Our question is simple to state: what strain along [001] under uniaxial stress brings the maximum zone-centre phonon frequency without LO shift of TaAl (P4/mmm) to 294.44 cm⁻¹, to within 1.00 cm⁻¹? Calculations with PBE in CP2K will tell us. Runs are available at -1, 0, +1 and +2 % and at no other settings.

A first calculation at +2 % yields 276.20 cm⁻¹.

The value from the first run, made at the end of the range, is too low. The remaining settings all lie on one side, so 0 % comes next. It yields 294.05 cm⁻¹.

That is within the tolerance, and no further runs are needed.